Memo: volume per atom requirement and candidate selection among crystals that contain barium

Target: a volume per atom of 15.67 Å³, within 0.90 Å³, among 11 crystals that contain barium. Each candidate is calculated in turn with PET-MAD-S 1.6+D3(BJ) in UPET.

Listed below is the mean atomic mass of each candidate, known in advance.

| candidate | mean atomic mass (u) |
|---|---|
| BaMg2As2 (P-3m1) | 67 |
| Ba2ZnSb2 (Ibam) | 117 |
| BaCu2O2 (I4_1/amd) | 59 |
| BaSrTi2O6 (Pmma) | 42 |
| BaSrHN (Cm) | 60 |
| Ba2CaMoO6 (Fm-3m) | 51 |
| Ba2ZnAs2 (Ibam) | 98 |
| BaTiO3 (R3m) | 47 |
| Ba3ZrTi2O9 (Amm2) | 50 |
| Ba3BiN (Pm-3m) | 127 |
| Ba2AgSb (Heusler) | 126 |

For crystals that contain barium, earlier results link a higher mean atomic mass to a larger volume per atom in most cases. The choice of candidates follows that trend. Starting with Ba3ZrTi2O9 gives a volume per atom of 13.61 Å³. The value is below target. A higher mean atomic mass should help, so BaCu2O2 (mean atomic mass 59 u) was run next and gives 16.18 Å³. This is the crystal the search was looking for, so it ends here.